Using VASP 6.6.1 with PBEsol, we search for the biaxial strain in the (001) plane at which the maximum zone-centre phonon frequency without LO shift of SiPbO3 (cubic perovskite) equals 702 cm⁻¹, allowing 10 cm⁻¹. Runs can be performed at -4.5, -3, -1.5 and 0 %, but not at any intermediate setting.

We start at -3 %, which gives 663 cm⁻¹. The result falls short of the target, and with one point the direction is unclear. At 0 % we obtain 558 cm⁻¹. A linear estimate from the last two results points to about -4.1 %, so we run at -4.5 % and obtain 735 cm⁻¹. We close the search with -4.5 % as the best setting, at 735 cm⁻¹, though it is outside the tolerance. The target of 702 cm⁻¹ lies between the results for the neighbours -4.5 % and -3 %, and a straight line between them meets it at about -3.8 %.